Goal: find which of 15 crystals of space group R3m that contain sulfur has a band gap of 0.690 eV, within 0.100 eV. The band gap is calculated for one candidate at a time with HSE06 in the unnamed plane-wave code. Relaxation was done separately, with r2SCAN, ahead of these calculations.

The table gives the mean atomic mass of each candidate, known in advance.

```
candidate     mean atomic mass (u)
In4CdSb4S                      109
Hg2TeS                         140
Zn5Cd2S7                        55
AuCSN                           64
Cd5Se4S                         91
Zn2CdHgS4                       72
Zn3Hg2SeS4                      80
Ga4CdBi4S                      126
Cu3AgGe4P4S4                    53
Zn2TeS                          73
Cd5Te2SeS2                      96
LiCSN                           16
AgCSN                           41
Hg5Se4S                        135
Zn5Se4S                         67
```

Earlier results for crystals of space group R3m that contain sulfur show that those with a higher mean atomic mass mostly have a smaller band gap. This guides the choice. Zn5Cd2S7 is calculated first and gives 2.582 eV. That is too high, so the next candidate should have a higher mean atomic mass: Cd5Te2SeS2, with 96 u, which gives 0.858 eV. Since the value is too high, In4CdSb4S is tried next for its higher mean atomic mass of 109 u. It gives 0.261 eV. Cd5Te2SeS2 gave the closest result, 0.858 eV. By the rule guiding the search and the results so far, the wanted crystal needs its mean atomic mass between 96 u and 109 u. No untried candidate is in that window, so the search stops after three runs.